The task: find the biaxial strain in the (11-20) plane at which Cu (hcp) has a volume per atom of 11.41 Å³, within 0.03 Å³. We calculate with PBEsol in VASP 6.6.1. The answer has to come from a fixed set of settings, because runs are possible only at 0, +1, +2 and +3 %.

We begin at +3 %, which gives 11.80 Å³. The last value is too high, and stretching a crystal usually gives it more volume. So we step to +1 %, where the calculation returns 11.49 Å³. The value approaches the target but does not reach it. At 0 %, further along, we get 11.36 Å³. The target, 11.41 Å³, lies between the results for 0 % and +1 %, but neither is within the tolerance. The closest is 0 %, with 11.36 Å³. A straight line between the two results reaches the target at about +0.4 %.